### The strain normal to the plane of YScAl4N6 (Cm) as a function of biaxial strain in the (001) plane

The aim of this series is to determine at which biaxial strain in the (001) plane the strain normal to the plane of YScAl4N6 (Cm) reaches -1.506 %, within 0.300 %. Calculations with r2SCAN in VASP 6.6.1 are used to answer this. Runs are possible at -1.5, -0.75, +0.75 and +1.5 % and at no other settings.

The initial run was made at -1.5 % and produced 3.261 %. The value obtained so far is too high. Since a crystal that is stretched in a plane usually gets thinner across it, the next run was made at +0.75 %, which gives -1.402 %. This value agrees with the target of -1.506 % within the tolerance, and the search ends here.